Among 11 sheets that contain tellurium, the aim is an electron affinity of 4.29 eV (tolerance 0.03 eV). Candidates are calculated one by one using PBE in GPAW. These calculations start from structures relaxed with rev-vdW-DF2. The table lists the band gap for every candidate, taken from previous calculations.

```
candidate	form	band gap (eV)
SnSb2Te4	turned 180°, Te over Te	0.56
VTe2	single layer	0.24
PbSb2Te4	parallel, Te over Sb	0.50
WTe2	4 layers	0.92
GaTe	2 layers	0.92
SnBiSbTe4	2 layers	0.43
GeBi2Te4	single layer	1.08
CdPTe3	single layer	0.73
WMoTe4	single layer	1.11
Sb4Te3Se3	2 layers	0.37
GeSnSb4Te8	single layer	0.61
```

For sheets that contain tellurium, a smaller electron affinity has mostly been found together with a larger band gap, and the selection relies on this. For GeSnSb4Te8, the first candidate, the electron affinity comes out as 3.91 eV. This is too low, so a crystal with a smaller band gap follows: VTe2, with 0.24 eV. It gives 4.77 eV. From a straight line through the latest two points, the target corresponds to a band gap of about 0.45 eV. We calculate SnBiSbTe4 (0.43 eV), the closest match, and obtain 4.34 eV. Drawing a straight line through the last two results suggests a band gap near 0.45 eV. The nearest remaining candidate is PbSb2Te4 (0.50 eV), giving 4.30 eV. This is the crystal sought, and the search ends after four runs.